We want to find the share of Ge replaced by Si at which Pd2Ge (P-62m) has a volume per atom of 14.51 Å³, give or take 0.04 Å³. The runs use PBEsol in GPAW. Only the settings 0, 33.3, 66.7 and 100 % can be computed, and the search is restricted to these values.

At 100 %, the first calculation gives 13.93 Å³. Since the first run, at the very edge of the range, fell short of the target, the search could only move one way. The run at 33.3 % followed and returned 14.53 Å³. This is within the tolerance, so the search ends here. If we interpolate between the runs, the setting for exactly 14.51 Å³ comes out at about 35.5 %.